Matching a target lattice parameter c in AlIn2As2P (Cm) by varying the pressure

The pressure is sought at which the lattice parameter c of AlIn2As2P (Cm) reaches 5.8198 Å, within 0.0070 Å. This is answered by calculations with PET-OMat-S in UPET 0.3.1. Only the settings 0, 1.5, 3 and 4.5 GPa are available for runs.

At 1.5 GPa, a first value of 5.9059 Å is obtained. 3 GPa is chosen next. The reason is that the current value is too high and pressure usually shortens the lattice parameters. The run at 3 GPa gives 5.8621 Å. The last two runs are joined by a straight line. It meets the target at about 4.4 GPa. At 4.5 GPa, the nearest setting, 5.8225 Å is found. This is within the tolerance, and the search ends.